We look for the biaxial strain in the (001) plane at which ZrHfSn2S8 (Pm) has a strain normal to the plane of −0.71 %, within 0.20 %. The runs use PBE+D3(BJ) in the unnamed plane-wave code. Calculations exist for -2, -1, +1 and +2 % and for no other settings.

Starting at −2 % yields 1.97 %.
The value so far is too high. Since a crystal that is stretched in a plane usually gets thinner across it, the next setting is −1 %. It gives 0.84 %.
A linear estimate from the last two runs points to about +0.4 %. We run the nearest setting, +1 %, and get −0.68 %.
That is close enough to −0.71 %. The search stops after three runs.